We seek, among 13 crystals that contain titanium, a crystal whose maximum zone-centre phonon frequency without LO shift is 399.01 cm⁻¹ to within 10.00 cm⁻¹. Each candidate is calculated in turn using PBE in CP2K.

For each candidate, the mean nearest-neighbour distance from earlier calculations is:

```
candidate  structure  mean nearest-neighbour distance (Å)
CaTiTeO2      P4/mmm                               2.3448
HfTiS4      I4_1/amd                               2.2903
Ti2CdN2         P4mm                               2.0717
Ba2HfTiS6      Fm-3m                               2.6453
Ti3Al       P6_3/mmc                               2.8263
HfTiN2        P4/mmm                               2.1995
SrTiSi2       Pmc2_1                               2.6438
Ti2W3           C2/m                               2.7423
TiPbTeO2      P4/mmm                               2.3826
HfTiO4         I-4m2                               1.9935
TiAl2           Cmmm                               2.7317
LaTiSeO2      P4/mmm                               2.2982
Sr2ZrTiO6       I4/m                               2.1309
```

For crystals that contain titanium, earlier results indicate that the maximum zone-centre phonon frequency without LO shift is mostly lower where the mean nearest-neighbour distance is larger. The choice of candidates follows this trend.

Start with Sr2ZrTiO6. The result is 782.72 cm⁻¹. The result exceeds the target. We therefore choose Ti3Al, whose mean nearest-neighbour distance is larger (2.8263 Å), and obtain 306.22 cm⁻¹. Drawing a straight line through the last two points gives a target mean nearest-neighbour distance of about 2.6909 Å. The candidate closest to this is TiAl2, with 2.7317 Å. It yields 346.77 cm⁻¹. Linear estimate from the last two points: a mean nearest-neighbour distance of about 2.6098 Å. The closest remaining candidate is SrTiSi2, at 2.6438 Å, which gives 394.11 cm⁻¹. The result meets the target of 399.01 cm⁻¹, so this is the crystal that was looked for.